## Strain along [110] under uniaxial stress as a control parameter for the mean nearest-neighbour distance of BaSn2PbO6 (P4/mmm)

Calculations with PBE in VASP are used to locate the strain along [110] under uniaxial stress at which BaSn2PbO6 (P4/mmm) has a mean nearest-neighbour distance of 2.240 Å, within 0.001 Å. Calculations are available only at -3, -2, -1 and 0 %.

At 0 %, the starting point, the value is 2.244 Å. It is known that stretching a crystal usually moves its atoms apart. Given a result that is too high, the search continued with -1 %, which gave 2.239 Å. The result is close enough to 2.240 Å to lie within the tolerance, so the search stops here.